This section determines the strain along [11-20] under uniaxial stress at which AlN (wurtzite) attains a band gap of 4.21 eV, with a tolerance of 0.01 eV. All runs use PBE in VASP 6.6.1. The available runs are limited to -2.25, -1.5, -0.75 and 0 %.

The first run, at 0 %, gives 4.06 eV. With the first run at the edge of the range and its value too low, one side of the range is closed. The next run is at -1.5 %. Its value is 4.16 eV. By a linear estimate, the target lies at about -2.25 %. The closest setting we can use is -2.25 %, which gives 4.21 eV. The result of 4.21 eV at -2.25 % meets the target. In total, three runs were needed.